Calculations with PBE in CP2K 2026.2 were used to find the thickness of a film with (100) faces at which the density of states near the Fermi level of Ti2N (rutile) came to 1.172 states/eV per atom, to within 0.030 states/eV per atom. Structural relaxation had been done beforehand with PBEsol. Runs were available for 4.9, 7.4, 9.8 and 12.3 Å, and only for these.

The first run, at 9.8 Å, gave 1.027 states/eV per atom.

A second run was made at 12.3 Å, because the value was too low and one run did not show the direction. This run gave 0.859 states/eV per atom.

The direction of the last step was wrong. A run at 4.9 Å, on the other side, gave 1.463 states/eV per atom.

At 7.4 Å, between 4.9 Å and 9.8 Å, where the target had been bracketed, the result was 1.156 states/eV per atom.

The search ended here, since the result was within the tolerance.